Among 15 crystals that contain scandium, we look for a band gap of 1.3 eV within 0.1 eV, computing each candidate with PBEsol in VASP 6.6.1. The following table gives the mean nearest-neighbour distance of the candidates, as obtained in earlier calculations.

```
candidate                   mean nearest-neighbour distance (Å)
LaScAl4 (F-43m)                                            2.92
LaSc2TiO6 (R32)                                            2.02
LaSc2SbO6 (R32)                                            2.12
ScGaInBN4 (P2/m)                                           1.69
ScZn2PN4 (I-4)                                             1.81
YSc2AlN4 (P1)                                              2.12
KScTeS (Pmm2)                                              2.69
ScAlGaN3 (Cc)                                              1.93
Sc2Ir (I4/mcm)                                             2.75
Sc3AlO6 (Pm)                                               1.98
CsScCl3 (cubic perovskite)                                 2.75
Sc3BN4 (R-3m)                                              2.11
LuScV2O8 (I-4m2)                                           1.79
RbScHf2O6 (P4/mmm)                                         2.11
LaScFeBiO6 (R3)                                            2.07
```

Among crystals that contain scandium, a larger mean nearest-neighbour distance has mostly gone together with a smaller band gap in earlier results, and the search makes use of this. The search opens with LaSc2TiO6. Its band gap is 0.0 eV. The result lies below the target. We move to a smaller mean nearest-neighbour distance and choose ScGaInBN4 (1.69 Å), which yields 1.3 eV. The value meets the target of 1.3 eV within the tolerance, so this crystal is the one we want.